# Adjustment of the biaxial strain in the (100) plane to reach a chosen in-plane stress for Si14GePb (P-42m)

The aim here is to find the biaxial strain in the (100) plane at which Si14GePb (P-42m) has an in-plane stress of -1.52 GPa, within 0.30 GPa, using PET-MAD-S 1.6 calculations in UPET. Calculations can be carried out only at -2, -1, +1 and +2 %, so any answer is restricted to these settings.

The first run, at -2 %, gives -2.81 GPa. Because more stretching needs more tensile stress and the current value is too low, the workflow selects -1 % as the next setting. It returns -1.34 GPa. With this value inside the tolerance, the workflow finishes. By interpolation, the setting giving exactly -1.52 GPa is about -1.12 %.